Goal: an ionisation energy of 9.04 eV for SiO2 (rutile), within 0.01 eV, by varying the thickness of a film with (100) faces. All runs use r2SCAN in VASP. Only the settings 6.3, 8.4, 10.5 and 12.6 Å are available for runs.

At 6.3 Å, the first calculation gives 9.15 eV. The first run was made at an end of the range, and its value exceeds the target. This leaves settings on one side only, and 10.5 Å, run next, gives 9.04 eV. The result lies within the tolerance of the target, and the search stops after two runs.